## How the strain along [001] under uniaxial stress was adjusted to set the band gap of BaSnO3 (cubic perovskite)

For BaSnO3 (cubic perovskite), we looked for the strain along [001] under uniaxial stress at which the band gap was 0.922 eV, give or take 0.010 eV. We ran PBEsol in the unnamed plane-wave code at one setting after another. We could only run calculations at -1, 0, +1 and +2 %, so we limited the search to these settings.

Our first run was at 0 %. It gave 0.855 eV. The result was too low. With only one point we could not know which way to go, so a second run at +1 % followed. It gave 0.779 eV. A straight line through the last two runs reached the target at about -0.9 %. The nearest setting available was -1 %, which gave 0.917 eV. That result fell within the tolerance of the target, and we ended the search after three runs.